The strain normal to the plane of GaAlN2 (P3m1) as a function of biaxial strain in the (0001) plane: search for the target value

The biaxial strain in the (0001) plane at which the strain normal to the plane of GaAlN2 (P3m1) reaches −0.6 % within 0.1 % is sought. It is determined by optB88-vdW calculations with CP2K 2026.2. Only -2.4, -1.2, +1.2 and +2.4 % are supported as settings for new runs.

A first run is made at −1.2 %, giving 0.6 %. It is known that a crystal that is stretched in a plane usually gets thinner across it. With the current value too high, +1.2 % was therefore chosen next, and −0.5 % was obtained. This is within the tolerance, and the search ends.